At which pressure does the volume per atom of Ge3Sn5O8 (Cm) come to 16.24 Å³, within 0.04 Å³? We answer this with calculations using rev-vdW-DF2 in VASP 6.6.1. We restrict the calculations to the settings 0, 0.5, 1 and 1.5 GPa, since the setup admits no others.

We begin with a run at 0 GPa. It gives 16.87 Å³. So far the value is too high. We know that pressure lowers the volume per atom. The next run therefore uses 1 GPa and returns 16.25 Å³. With this result inside the tolerance around the target of 16.24 Å³, the search concludes after two runs.